### Finding the biaxial strain in the (0001) plane that gives Ga7As3P4 (R3) a target band gap

We want to find the biaxial strain in the (0001) plane at which Ga7As3P4 (R3) has a band gap of 0.919 eV, to within 0.010 eV, using LDA in GPAW 26.7.0. These calculations start from structures that had already been relaxed with PBEsol. Because runs can only be done at -0.5, 0, +0.5 and +1 %, the question has to be settled at one of these settings.

The search begins at 0 %, where the value is 1.122 eV. The value is too high, and one run cannot show which direction helps, so we add a run at +1 %, giving 0.918 eV. With that, the result sits within the tolerance of the target, and the search closes after two runs. Between the runs, the value of 0.919 eV would be hit exactly at around +0.995 %.